Among 13 crystals of space group R3, which has a formation energy of -0.6591 eV/atom? We accept a deviation of 0.1000 eV/atom. The formation energy comes from r2SCAN+D3(BJ) calculations in the unnamed code, one candidate at a time. The table gives the known mean atomic mass of each candidate.

```
candidate       mean atomic mass (u)
Zn2SiSnO6                       37.4
Nb3SeS5                         57.6
In7As6P                         91.7
Al3GaIn4O12                     40.1
Al3GaIn4Se12                    77.9
Zr3Te5Se                       110.1
Al3GaIn4S12                     49.7
Ga7As6P                         69.2
Na2Li2Ta3NbO12                  44.4
Mg2TiSiO6                       22.1
Zn2SiGeSe6                      70.5
CaMgSn2O6                       39.8
YIn3O6                          52.9
```

In crystals of space group R3, a higher mean atomic mass tends to come with a higher formation energy. Earlier results show this, and it steers the next pick.

YIn3O6 is tried first. Its formation energy is -2.3595 eV/atom. Since the value is too low, the next candidate has a higher mean atomic mass. That is In7As6P, with 91.7 u. Its result is -0.3688 eV/atom. The last two results, joined by a straight line, point to a mean atomic mass of about 86.0 u. Nearest among the remaining crystals is Al3GaIn4Se12, with 77.9 u. Its result is -0.7202 eV/atom. This crystal fits. No further candidate is needed.